**PtGe (Pnma): setting the volume per atom by changing the biaxial strain in the (001) plane**

The target is a volume per atom of 16.952 Å³ for PtGe (Pnma), with a tolerance of 0.010 Å³. The biaxial strain in the (001) plane is varied, and each setting is calculated with PBE in CP2K. Only the values -0.5, 0, +0.5 and +1 % can be sampled in the calculations.

The first run, at 0 %, gives 17.031 Å³.

The last value was too high. It is known that stretching a crystal usually gives it more volume. This points to -0.5 % as the next setting. The run gave 16.954 Å³. This is within the tolerance of the target. The search ends here.